**Finding the share of W replaced by Mn that gives W (bcc) a chosen lattice parameter a**

At which share of W replaced by Mn does the lattice parameter a of W (bcc) reach 2.8904 Å, within 0.0100 Å? Calculations with PBEsol in VASP 6.6.1 answer the question. Calculations are available only at 0, 25, 50 and 75 %.

Starting at 25 %, the result is 3.0741 Å.

As the value exceeds the target and the direction is not yet known, the next run is at 0 %. It gives 3.1561 Å.

Drawing a straight line through the last two results puts the target near 81 %. The run is made at 75 %, the nearest available setting, and gives 2.8890 Å.

The target is reached within the tolerance, and the search finishes here.